# Which biaxial strain in the (0001) plane gives LaPd5 (P6/mmm) the density we want?

The task is to find the biaxial strain in the (0001) plane at which LaPd5 (P6/mmm) has a density of 9.41 g/cm³, within 0.04 g/cm³. I use PBE in CP2K for the calculations. You can choose among -3, -1.5, 0, +1.5 and +3 %, since these are the settings at which runs can be done.

My first run, at 0 %, gives 9.76 g/cm³. The current result is too high. I use the fact that stretching a crystal usually lowers its density to choose the side, and run +3 %. The result is 9.44 g/cm³. This meets the target of 9.41 g/cm³ within the tolerance, and the search stops.